We search 12 crystals of four elements for one with a minimum direct gap of 3.175 eV, give or take 0.200 eV, running HSE06 in VASP for one candidate at a time. Before these calculations, another method, PBE, relaxes the crystal structures. Each candidate comes with a known mean atomic mass, as follows:

```
candidate   structure  mean atomic mass (u)
ZrHfGe2O8        C222                  45.2
ZrAl2PbSe6      I-42m                  82.6
ZrHfSi2O8       I-4m2                  37.8
Bi4PBrO4         C2/m                 101.1
LaCuTeO        P4/nmm                  86.5
ZnHgTeS           R3m                 106.4
NaMn2InTe4      I-42m                  94.8
BaSrTi2O6          Cm                  41.7
Zr2TiSiO8        Cmmm                  32.2
Al2Cu2Se3S         C2                  56.3
Al4InAs2P3         Cm                  46.6
Na2CuBr2Cl       P3m1                  50.8
```

Within crystals of four elements, earlier results show that a higher mean atomic mass mostly means a smaller minimum direct gap. The search relies on this rule for these crystals only. Bi4PBrO4 goes first, with a minimum direct gap of 1.003 eV. We need a higher value and turn to Al2Cu2Se3S, with a lower mean atomic mass of 56.3 u. It returns 2.300 eV. Below target, so a lower mean atomic mass is next: BaSrTi2O6 (41.7 u) gives 4.106 eV. The linear estimate from the last two results points to a mean atomic mass near 49.2 u. The closest remaining candidate is Na2CuBr2Cl, at 50.8 u. Result: 3.211 eV. This crystal is the one the search looks for, so it stops here.